### Si2PbC3 (P6_3mc): reaching a target in-plane stress by varying the biaxial strain in the (11-20) plane

For Si2PbC3 (P6_3mc), we look for the biaxial strain in the (11-20) plane that brings the in-plane stress to 7.09 GPa, allowing a tolerance of 0.90 GPa. Each run is a PET-OMat-S calculation in UPET. Keep in mind that runs are possible at -3, -1.5, +1.5 and +3 % and at no other settings.

We start with −1.5 % and obtain −5.88 GPa. The result is too low. Physics helps with the next choice here: more stretching needs more tensile stress. Following this, we move to +1.5 %, which gives 5.16 GPa. Since the last step went the right way without going far enough, we take +3 %, further along. It yields 9.86 GPa. No available setting meets the target of 7.09 GPa. It lies between the results for the neighbouring settings +1.5 % and +3 %, yet both miss it by more than the tolerance. The best we can offer is +1.5 %, which gives 5.16 GPa, and a linear interpolation puts the target at roughly +2.1 %.